**Minimum direct gap among crystals of space group P3m1 that contain sulfur**

Task: pick out, from 9 crystals of space group P3m1 that contain sulfur, one with a minimum direct gap of 0.686 eV (within 0.040 eV). The minimum direct gap comes from PBE runs in CP2K, one crystal per run.

We start from known values. Earlier calculations give the formation energy listed here for each candidate.

| candidate | formation energy (eV/atom) |
|---|---|
| BaHfS3 | -1.623 |
| Cd3Se2S | -0.648 |
| Pb3TeSeS | -0.543 |
| SrHfS3 | -1.644 |
| MgCdSeS | -0.956 |
| Zn6Hg2SeS7 | -0.602 |
| Zn3Cd5SeS7 | -0.688 |
| CaHfS3 | -1.627 |
| Zn5HgSe3S3 | -0.652 |

We use a rule from earlier results for crystals of space group P3m1 that contain sulfur. A higher formation energy usually comes with a smaller minimum direct gap. This guides the choice.

Start with CaHfS3. The calculated minimum direct gap is 1.446 eV.

The result is above the target. We move to MgCdSeS, with a higher formation energy of -0.956 eV/atom. Its result is 1.274 eV.

Too high. The next candidate should have a higher formation energy. We take Pb3TeSeS (-0.543 eV/atom), which gives 0.435 eV.

A straight line through the last two results puts the target at a formation energy of about -0.667 eV/atom. Of the candidates left, Zn5HgSe3S3 comes nearest, at -0.652 eV/atom, and it gave 0.713 eV.

This crystal meets the target of 0.686 eV. The search is complete.